# Finding the share of Nb replaced by Ta at which Nb2N (P-31m) reaches a given density

The task is to find the share of Nb replaced by Ta at which Nb2N (P-31m) has a density of 8.43 g/cm³, within 0.40 g/cm³. For this, calculations are made with PET-OMAD-S in UPET 0.3.1. Runs are restricted to a fixed set of settings, namely 0, 33.3, 66.7, 83.3 and 100 %.

The search is started at 83.3 %, where 14.63 g/cm³ is obtained.
The result is too high, but with only one run it is not known which way the setting should be changed. A second run is therefore made at 100 %, and 15.89 g/cm³ is obtained.
The next setting is found with a straight line through the last two runs, which meets the target at about 1 %. At 0 %, the nearest setting available, a value of 8.37 g/cm³ is obtained.
The result is close enough to the target, 8.43 g/cm³, and no further runs are needed. In total, three runs were made.